Finding the strain along [001] under uniaxial stress that gives MnCo2Pb (Heusler) a chosen transverse strain

Aim: find the strain along [001] under uniaxial stress at which MnCo2Pb (Heusler) has a transverse strain of 0.510 %, within 0.050 %. Method: r2SCAN, run in VASP 6.6.1. The available settings are -1.5, -0.75, +0.75 and +1.5 %, and no others.

The search begins at +1.5 %, which gives -0.530 %. So far the result is too low. It is known that a crystal that is stretched in one direction usually shrinks across it. The search therefore moves to +0.75 %, which gives -0.272 %. Drawing a straight line through the last two results puts the target near -1.52 %. At -1.5 %, the nearest available, the value is 0.535 %. This is close enough, and the search ends.